This section finds the biaxial strain in the (0001) plane at which the band gap of AlGa2InO6 (R3) comes to 2.755 eV, within 0.020 eV, using calculations with PBE in VASP 6.6.1. Calculations are available only at -3, -2, -1 and 0 %.

At -1 %, the first calculation gives 2.544 eV.

The value is too low, and a single run does not tell which direction to take, so a second run follows at -3 %, giving 2.751 eV. This meets the target of 2.755 eV within the tolerance, which ends the search.